### Screening crystals of space group P2_1 for one particular band gap

Which of 10 crystals of space group P2_1 has a band gap of 3.567 eV, within 0.100 eV? The band gap is calculated with PBE in SIESTA, one candidate at a time.

Each candidate comes with a known mean atomic mass:

| candidate | mean atomic mass (u) |
|---|---|
| Mg2SiSnN4 | 31.4 |
| AlInAsN3 | 43.1 |
| Ni4Si3Ge | 49.0 |
| AlCo2Bi | 88.5 |
| YAlInN3 | 45.5 |
| CoNiSiGe | 54.6 |
| AlGaO3 | 28.9 |
| SiGe4Sn | 72.9 |
| CrAlFeSb | 64.1 |
| SiCO4 | 17.3 |

The choice of candidates draws on a trend seen in crystals of space group P2_1. There, a higher mean atomic mass mostly goes with a smaller band gap.

The first calculation is for SiGe4Sn. It yields 0.000 eV.

The result is too low. The next pick is AlInAsN3, with a lower mean atomic mass of 43.1 u. It returns 1.223 eV.

That is too low, so the next candidate should have a lower mean atomic mass. The choice is SiCO4, whose mean atomic mass is 17.3 u. It gives 6.458 eV.

The last two results define a straight line. It reaches the target at a mean atomic mass of roughly 31.5 u. Mg2SiSnN4, at 31.4 u, is the nearest candidate left, and it gives 2.237 eV.

A linear estimate from the last two results points to a mean atomic mass near 27.0 u. The closest remaining candidate is AlGaO3, with 28.9 u. Its result is 3.161 eV.

Here the search comes to an end. The results and the guiding rule suggest that the mean atomic mass of the wanted crystal lies between 17.3 u and 28.9 u. Every untried candidate lies outside that range. The best result, 3.161 eV, belonged to AlGaO3. That closes the search after five runs.